The task is to find the biaxial strain in the (100) plane at which NbCr2WN2 (P4/nmm) has a strain normal to the plane of −0.55 %, within 0.10 %. The calculations are carried out with PBE in the unnamed code. The set of available settings is limited to -1.5, -0.75, +0.75 and +1.5 %.

At −0.75 %, the first calculation gives 0.59 %. Our value is too high. It is known that a crystal that is stretched in a plane usually gets thinner across it, so the search continues with +1.5 %. This gives −1.10 %. A straight line through the last two runs reaches the target at about +0.77 %. The nearest available setting is +0.75 %, which gives −0.56 %. This result is close enough to the target, so no further runs are needed.